# Pressure needed for a chosen density in SnS2 (Fd-3m)

This search finds the pressure for which the density of SnS2 (Fd-3m) equals 4.791 g/cm³ within 0.010 g/cm³. Calculations: PBEsol+D3(BJ), SIESTA. We can only run the calculations at 0, 1, 2 and 3 GPa.

The first run, at 0 GPa, gives 4.513 g/cm³. Because pressure raises the density, a result that is too low calls for a move toward 2 GPa. That run gives 4.699 g/cm³. The linear estimate is about 3.0 GPa. We use 3 GPa, the nearest setting, and obtain 4.785 g/cm³. The value is close enough. The search ends after three runs.